## Selecting a crystal from crystals with the spinel structure by its lattice parameter a

We search 12 crystals with the spinel structure for a crystal with a lattice parameter a of 8.646 Å, accepting deviations up to 0.060 Å. Each candidate is calculated separately with PBE+U in VASP 6.6.1. The table below gives the known mean atomic mass of all candidates.

\begin{tabular}{lr}
\hline
candidate & mean atomic mass (u) \\
\hline
CaGd2O4 & 59.80 \\
MnIn2O4 & 49.80 \\
MnNi2O4 & 33.76 \\
CoRh2O4 & 46.96 \\
Ti2MnO4 & 30.67 \\
EuY2O4 & 56.25 \\
MnTl2O4 & 75.38 \\
Ga2CoO4 & 37.48 \\
Al2CoO4 & 25.27 \\
MnGa2O4 & 36.91 \\
MgFe2O4 & 28.57 \\
MnAl2O4 & 24.70 \\
\hline
\end{tabular}

For crystals with the spinel structure, earlier results indicate that a higher mean atomic mass mostly comes with a larger lattice parameter a, so the next candidate is picked accordingly.

The search starts with EuY2O4, whose lattice parameter a is calculated to be 9.809 Å.

Since the result lies above the target, we turn to a crystal with a lower mean atomic mass, namely MnAl2O4 at 24.70 u. It gives 8.300 Å.

From the last two results on a straight line, the target lies at about 31.93 u in mean atomic mass. The run on Ti2MnO4 (30.67 u) gives 8.651 Å.

With this value inside the tolerance, the crystal sought has been found, and the search ends after three runs.